We look for the biaxial strain in the (001) plane at which CsLiH4SO5 (Cm) has a volume per atom of 12.88 Å³. A deviation of up to 0.04 Å³ is accepted. Each run is a PBE calculation with VASP 6.6.1. Runs are only possible at -3, -1.5, 0, +1.5 and +3 %.

We start at +1.5 %. The result is 13.49 Å³. The search stands at a value that is too high. It is known that stretching a crystal usually gives it more volume. Following that, the next setting is 0 %. It gives 13.27 Å³. A straight line through the last two runs reaches the target at about −2.7 %. The nearest available setting is −3 %, which gives 12.87 Å³. The result falls within the tolerance. The search is done, with three runs in total.